A wanted minimum direct gap among crystals of space group P2_1: search notes

Question: which of the 12 crystals of space group P2_1 has a minimum direct gap of 5.267 eV, within 0.200 eV? I calculate the minimum direct gap with GLLB-SC in GPAW 26.7.0, one candidate at a time. The geometries come from an earlier relaxation with PBEsol.

For all candidates the mean atomic mass is known beforehand, as listed here:

| candidate | mean atomic mass (u) |
|---|---|
| Al2GaInSbAs3 | 73.1 |
| HfTiO4 | 48.4 |
| FePdAs2Se2 | 78.3 |
| MgZnSi2N4 | 25.2 |
| Cs2HgCl4 | 86.9 |
| SnSiO4 | 35.1 |
| NbInTe2O2 | 82.5 |
| GeCN2O | 25.7 |
| Mg2SiGeN4 | 25.7 |
| AlGaO3 | 28.9 |
| SiGeN2O | 28.9 |
| YTaO4 | 55.6 |

Among crystals of space group P2_1, a higher mean atomic mass has mostly gone with a smaller minimum direct gap in earlier results, so I let the mean atomic mass guide my choice.

The first crystal I calculate is FePdAs2Se2, with a minimum direct gap of 0.849 eV. Too low, so next a crystal with a lower mean atomic mass: SiGeN2O, at 28.9 u. It gives 6.175 eV. Drawing a straight line through the last two points, I expect the target near a mean atomic mass of 37.3 u. I take SnSiO4 (35.1 u) and get 5.263 eV. It matches 5.267 eV within the tolerance, so this is the crystal I wanted.